Picking a crystal with a given minimum direct gap from crystals of two elements

This search goes through 13 crystals of two elements to find one with a minimum direct gap of 3.25 eV, within 0.30 eV. The minimum direct gap is calculated for one candidate at a time, using PBE0@PBE in GPAW 26.7.0. We relaxed the structures with PBE first and then ran the calculations on them. Here are the candidates with their known mean atomic mass:

```
candidate,mean atomic mass (u)
BN (zinc blende),12.4
BeO (zinc blende),12.5
ZnS (P6_3mc),48.7
Ta2O5 (Cm),63.1
SnO2 (I4_1/amd),50.2
SiO2 (P6_3/mmc),20.0
CaF2 (Pnma),26.0
Cs2O (R-3m),93.9
WS3 (P4/ncc),70.0
Si2Ge (C2/m),42.9
Y2O3 (P2_1/m),45.2
SnS2 (I-42d),60.9
NaF (rock salt),21.0
```

Earlier results for crystals of two elements show that those with a higher mean atomic mass mostly have a smaller minimum direct gap. We use that to pick the next candidate.

Starting with BeO, we get 9.93 eV. To bring the value down, we choose a crystal with a higher mean atomic mass, namely Ta2O5 (63.1 u). The result is 5.69 eV. A linear estimate based on the last two results lands at a mean atomic mass of about 92.2 u. The nearest remaining candidate, Cs2O (93.9 u), gives 3.04 eV. This crystal meets the target of 3.25 eV within the tolerance, and the search ends.